At which biaxial strain in the (001) plane does the volume per atom of HfTi7Si8 (Pm) reach 14.195 Å³, within 0.030 Å³? Answered by PBEsol calculations in GPAW 26.7.0. Settings other than -4.5, -3, -1.5 and 0 % cannot be run.

First run at −3 %: 14.391 Å³. Value too high. Because stretching a crystal usually gives it more volume, the search moves to −4.5 %. Result: 14.188 Å³. The target of 14.195 Å³ is met within tolerance, so the search stops here. Interpolated between the runs, the setting for exactly 14.195 Å³ is about −4.45 %.